The aim is to find, among 13 crystals of three elements, one whose density is 10.522 g/cm³ to within 0.200 g/cm³. Each candidate is calculated in turn with PET-OMAD-S, using UPET 0.3.1.

We already have the mean atomic mass for all candidates, as listed below.

| candidate | structure | mean atomic mass (u) |
|---|---|---|
| TaAsP | P4/mmm | 95.62 |
| Au3BiTe4 | C2/m | 163.79 |
| SrCd2P2 | P-3m1 | 74.88 |
| Li2ZnGe | F-43m | 37.97 |
| Cd5Te4Se | C2/m | 115.14 |
| CoNiGe2 | Pmc2_1 | 65.72 |
| GaB2P3 | P3m1 | 30.71 |
| Hf2NiRu | P4/mmm | 129.19 |
| Ga3InN4 | Pm | 47.50 |
| ZrPbSe3 | P6_3/mmc | 107.07 |
| Ga4AsP3 | P-43m | 55.84 |
| NaLuC4 | Cm | 41.00 |
| Cd2CuO3 | Immm | 56.06 |

Earlier results for crystals of three elements show that those with a higher mean atomic mass mostly have a higher density, which helps choose where to look next.

We start with Cd2CuO3, which gives a density of 7.781 g/cm³. Too low a value calls for a higher mean atomic mass. The candidate TaAsP, with 95.62 u, is calculated next and gives 10.457 g/cm³. This is the crystal we were looking for, so the search stops here.